Which biaxial strain in the (001) plane brings the volume per atom of NiGe (Pnma) to 13.443 Å³, give or take 0.020 Å³? The answer comes from PBEsol calculations in GPAW 26.7.0. Results are available for 0, +1, +2 and +3 %, and nowhere in between.

The search opens with a run at 0 %, which gives 13.124 Å³.

It is known that stretching a crystal usually gives it more volume. With the current value too low, the next setting is +2 %, and it gives 13.337 Å³.

A straight line through the last two runs reaches the target at about +3.0 %. The nearest available setting is +3 %, which gives 13.431 Å³.

That result is close enough to 13.443 Å³, and the search stops after three runs.